# Matching a set minimum direct gap within crystals of two elements

Candidates: 10 crystals of two elements. Target: a minimum direct gap of 2.608 eV, within 0.100 eV. Method PBE, code Elk 10.4.9, one candidate per run. The structures used here come from an earlier relaxation with LDA.

Known values of mean atomic mass for the candidates:

```
candidate          mean atomic mass (u)
CeO2 (I4_1/amd)                   57.37
BP (zinc blende)                  20.89
HfC (zinc blende)                 95.25
MgH2 (rutile)                      8.77
HfO2 (P4_2/mnm)                   70.16
GeS2 (I-42d)                      45.58
HgH2 (rutile)                     67.54
SrH2 (rutile)                     29.88
SnO2 (P4_2/mnm)                   50.24
CaH2 (rutile)                     14.03
```

Earlier results for crystals of two elements show that those with a higher mean atomic mass mostly have a smaller minimum direct gap. This guides the choice. For HgH2, the first candidate, the minimum direct gap comes out as 2.494 eV. Since the value is below the target, a candidate with a lower mean atomic mass follows: CeO2, at 57.37 u. Result: 1.816 eV. Contrary to the rule of thumb, CeO2 is further from the target than the previous candidate. The mean atomic mass is not the only factor. Since the value is below the target, a candidate with a lower mean atomic mass follows: GeS2, at 45.58 u. Result: 2.663 eV. It matches the target of 2.608 eV. Search complete after three runs.